The target is a bulk modulus of 89.8 GPa, within 3.0 GPa. There are 14 crystals that contain phosphorus to choose from. Candidates are calculated one by one, using SevenNet-l3i5 in SevenNet.

The formation energy of every candidate is known from earlier calculations. Here they are.

| candidate | structure | formation energy (eV/atom) |
|---|---|---|
| Lu3In2P5 | C2/m | -0.90 |
| AlGa2In2As2P3 | Cm | -0.36 |
| Al6GaBP8 | F-43m | -0.52 |
| Zn2SiGeP4 | I-4 | -0.28 |
| B6PN5 | Cm | -0.84 |
| Zr7P4O8 | P-1 | -2.30 |
| Rb2Cd8AsP5 | P2/m | -0.21 |
| Cd4Si3GeAs4P4 | P1 | -0.16 |
| Ga4In2Sb3As2P | Pm | -0.21 |
| Al2Ga4As3P3 | P3m1 | -0.43 |
| Al4SbP3 | Amm2 | -0.47 |
| PtP2 | C2/c | -0.64 |
| Al5As2P3 | R3m | -0.59 |
| GaIn5Sb4AsP | Cm | -0.16 |

Earlier results cover crystals that contain phosphorus. In them, the bulk modulus is mostly lower where the formation energy is higher. This helps decide which candidate to try. The first candidate is Zr7P4O8. Its bulk modulus comes out at 113.2 GPa. This lies above the target. A higher formation energy should help. Lu3In2P5 is taken next, with a formation energy of -0.90 eV/atom. The result is 89.0 GPa. That is close enough to 89.8 GPa. So this crystal is the answer. It took two runs.